The task is to find the strain along [010] under uniaxial stress at which Hf3VAlSi3 (Pm) has a mean nearest-neighbour distance of 2.5741 Å, to within 0.0020 Å. Each run uses PET-OMat-S in UPET. Runs can only be done at 0, +1.2, +2.4 and +3.6 %. Nothing in between is available.

The search begins at 0 %, with a result of 2.5546 Å.

The value so far is too low. Since stretching a crystal usually moves its atoms apart, the next run moves to +2.4 %, which gives 2.5748 Å.

This lies within the tolerance, and the search ends.